P (Cmce): finding the share of P replaced by As that gives the wanted lattice parameter b

We want the lattice parameter b of P (Cmce) to be 10.565 Å, give or take 0.030 Å. The setting we change is the share of P replaced by As. Each run is a PBE+D3(BJ) calculation in VASP 6.6.1. Keep the available settings in mind. They are 0, 25, 50, 75 and 100 %, and nothing in between.

At 0 %, the first run gives 10.194 Å. Since the first setting was at the end of the list and gave a value that is too low, the remaining settings all lie on one side. We take 25 %. The result is 10.369 Å.

A straight line through the last two runs reaches the target at about 53 %. The nearest available setting is 50 %. It gives 10.555 Å. The search ends here, after three runs, since this result meets the target within the tolerance.

All the runs above are gathered in the next table. The order is the order in which they were run.

| share replaced (%) | b (Å) |
|---|---|
| 0 | 10.194 |
| 25 | 10.369 |
| 50 | 10.555 |